# Searching crystals of space group Pmm2 for a chosen minimum direct gap

Our task is to find a crystal. It should have a minimum direct gap of 2.8 eV, within 0.1 eV. The candidates are 9 crystals of space group Pmm2, and we calculate them one by one with HSEsol in VASP. Keep in mind how the structures were prepared. They were relaxed earlier with PBE.

Before starting, look at the mean atomic mass. The table gives it for all candidates.

```
candidate,mean atomic mass (u)
ZnCdSeS,72.21
ZnPbSeS,95.90
CsScTeSe,96.11
MgHgTeSe,107.87
Ba2ScTaO6,59.66
SrTi2PbO6,48.65
TiGe2SnO6,40.78
Ba3ZrTi2O9,49.53
TaVS5,56.03
```

Here is a useful pattern from earlier results. Among crystals of space group Pmm2, the minimum direct gap is mostly smaller when the mean atomic mass is higher. This guides the search.

Let us begin with TiGe2SnO6. Its minimum direct gap is 3.0 eV. The result is above what we want. We turn to SrTi2PbO6, which has a higher mean atomic mass of 48.65 u. Its calculation gives 4.2 eV. Here the rule of thumb fails. SrTi2PbO6 moved us away from the target. The mean atomic mass does not explain everything. We continue. Since the value is too high, we look for a higher mean atomic mass. ZnCdSeS has 72.21 u, and its result is 1.8 eV. By a straight line through the last two points, the target lies near 62.39 u in mean atomic mass. Ba2ScTaO6 (59.66 u) is nearest and gives 2.8 eV. Here we have found the crystal we were looking for. No more candidates need checking.